Among 14 crystals that contain tantalum, one with a minimum direct gap of 2.6 eV, within 0.1 eV, is sought. Candidates are calculated one at a time with HSE03 in VASP. Before these calculations, the structures were relaxed with r2SCAN. Each candidate's mean atomic mass, known beforehand, is given below.

```
candidate,mean atomic mass (u)
TaRuSb (half-Heusler),134.6
Sr2ScTaO6 (P4/mmm),49.7
TaRuP (half-Heusler),104.3
YScTa2O8 (P2),52.0
TaBiO4 (Cmmm),75.7
TaRuBi (half-Heusler),163.7
K2TaNbO6 (P4mm),44.8
Ta2O5 (Cmmm),63.1
Ba2ScTaO6 (P4/mmm),59.7
Ca2ScTaO6 (P4/mmm),40.2
Ta3VN4O4 (Cm),59.5
LuScTa2O8 (P2),59.2
Li2TaNbO6 (Fm-3m),38.4
NaLiTa2O6 (Cmmm),48.8
```

In crystals that contain tantalum, as earlier results show, the minimum direct gap mostly falls as the mean atomic mass rises, being smaller where the mean atomic mass is higher, and the choice follows this.

The search starts with TaRuP, which gives 2.1 eV.

Since the result is too low, TaBiO4 is taken next, with its lower mean atomic mass of 75.7 u. It gives 2.6 eV.

This crystal is therefore the one sought, found after two runs.